**Tuning the volume per atom of Zr3HfO8 (P1) by biaxial strain in the (001) plane**

The aim is to find the biaxial strain in the (001) plane at which the volume per atom of Zr3HfO8 (P1) reaches 11.533 Å³, within 0.020 Å³. This is determined from r2SCAN calculations in VASP. Results can be obtained for -0.75, 0, +0.75 and +1.5 %, and for no setting in between or beyond.

The first run, at 0 %, gives 11.297 Å³.

The last result is too low. Given that stretching a crystal usually gives it more volume, the search moves to +0.75 %. This setting yields 11.411 Å³.

Fitting a straight line to the last two results puts the target near +1.55 %. The run is made at +1.5 %, the nearest available setting, giving 11.523 Å³.

This meets the target within the tolerance. The search ends after three runs.